### Band gap among crystals of space group Cmc2_1

Among 13 crystals of space group Cmc2_1, one is sought whose band gap equals 3.1 eV, to within 0.1 eV. Candidates are calculated one after another with r2SCAN, using the unnamed code.

The table below lists the volume per atom of every candidate, taken from earlier calculations.

| candidate | volume per atom (Å³) |
|---|---|
| ScTaO4 | 12.639 |
| ZnCd2Te3 | 32.871 |
| MgCd2Te3 | 34.779 |
| Zn2PN3 | 10.442 |
| LaTaTe4 | 33.237 |
| YTaO4 | 13.109 |
| MgCd2Se3 | 27.974 |
| MgZn2S3 | 20.576 |
| NbBiO4 | 13.905 |
| MgCd2S3 | 24.450 |
| TaZn2N3 | 12.583 |
| Mg2CdSeS2 | 24.630 |
| Ti2SN2 | 18.046 |

For crystals of space group Cmc2_1, the band gap has been found in most cases to decrease as the volume per atom increases, which informs the selection of the next candidate. Starting with TaZn2N3, the calculated band gap amounts to 2.7 eV. As the result is too low, Zn2PN3 is chosen next, its volume per atom of 10.442 Å³ being smaller. It produces 3.1 eV. This crystal is therefore the one sought, and the search concludes.